Biaxial strain in the (0001) plane as a control on the volume per atom of Al2SbP (R3m)

For Al2SbP (R3m), the question is which biaxial strain in the (0001) plane yields a volume per atom of 25.015 Å³ within 0.070 Å³. Calculations with LAK, carried out in VASP, provide the answer. It should be kept in mind that the calculations were restricted to -1.2, 0, +1.2 and +2.4 %.

The first run, at +1.2 %, gives 25.934 Å³. The current value is too high, and the physics offers a clear guide here: stretching a crystal usually gives it more volume. Following this, the search turns to 0 %, where the value is 25.453 Å³. Fitting a straight line to the last two results gives an estimate of about -1.1 %. The nearest available choice is -1.2 %, where the calculation returns 24.975 Å³. This meets the target of 25.015 Å³ within the tolerance, which concludes the search after three runs.